Finding the pressure that gives SiC (wurtzite) a chosen mean nearest-neighbour distance

For SiC (wurtzite), we look for the pressure at which the mean nearest-neighbour distance equals 1.8777 Å within 0.0008 Å. Each run uses PBEsol in VASP. The calculations cover only the settings 0, 1.5, 3 and 6 GPa.

We start the search at 6 GPa, which gives 1.8683 Å. The value so far is too low. Since pressure usually brings the atoms closer together, the next run moves to 1.5 GPa, which gives 1.8801 Å.

A straight line through the two latest runs meets the target near 2.4 GPa. The closest setting on offer is 3 GPa. It returns 1.8761 Å. The search ends without a setting inside the tolerance. The results for 1.5 GPa and 3 GPa, which are adjacent, bracket the target 1.8777 Å. Of these, 3 GPa comes closest and gives 1.8761 Å. Interpolating linearly between them yields about 2.4 GPa for the target.